We search 16 arsenic-doped crystals for a substitution energy of 3.55 eV, within 0.30 eV, using PBEsol calculations in the unnamed code, one candidate after another.

Earlier calculations give the change in volume per atom of each candidate, listed in the table below.

```
candidate    crystal structure                      defect  change in volume (%)
TiTaSi4                   Amm2  As-doped, cell of 30 atoms                   0.9
Sn2Pb5Se3S4                 C2  As-doped, cell of 28 atoms                   0.0
Sc3GeN2               P6_3/mmc  As-doped, cell of 36 atoms                   3.7
Ti2CuSb3                 P-4m2  As-doped, cell of 24 atoms                  -1.4
TaP                     I4_1md  As-doped, cell of 36 atoms                   0.5
MgCdSeS                   Pmm2  As-doped, cell of 32 atoms                   0.9
Pd                         fcc  As-doped, cell of 27 atoms                   0.1
TiFe4Si3                P4/mmm  As-doped, cell of 32 atoms                   0.8
TiO2                      Pnma  As-doped, cell of 24 atoms                   5.1
CN                        Pnnm  As-doped, cell of 32 atoms                   8.2
Si3Ge3Sn2                 P3m1  As-doped, cell of 32 atoms                   0.3
Mg2GaCuSe4               I-42m  As-doped, cell of 40 atoms                   0.2
Sc2BiP                P6_3/mmc  As-doped, cell of 32 atoms                  -1.3
Pd2Si                    P-62m  As-doped, cell of 27 atoms                   0.9
Hf3Si2                  P4/mbm  As-doped, cell of 30 atoms                   0.3
SiGe3Sn2                  P3m1  As-doped, cell of 24 atoms                   0.6
```

Earlier results for arsenic-doped crystals show that those with a larger change in volume per atom mostly have a higher substitution energy, and this guides the choice.

The search begins with As-doped TaP, whose substitution energy is 0.93 eV. The result is too low, so the search moves to a larger change in volume per atom. For As-doped Sc3GeN2, with 3.7 %, the value is 3.57 eV. Here the search ends, since this is the crystal we wanted.